The strain along [001] under uniaxial stress at which the mean nearest-neighbour distance of NiPt (P2) reaches 2.6210 Å within 0.0007 Å is sought. It is determined by MACE-MPA-0 calculations with MACE. Calculations can be carried out only at -1.6, -0.8, 0, +0.8 and +1.6 %.

Starting at −1.6 %, the result is 2.6283 Å.

A result above the target was obtained at the very first setting, which lay at one end of the range. Only one direction was therefore left open, and −0.8 % was run next, giving 2.6251 Å.

Linear estimation from the last two runs gives about +0.23 %. The run is made at 0 %, the closest available, with the result 2.6212 Å.

This is within the tolerance, and the search ends.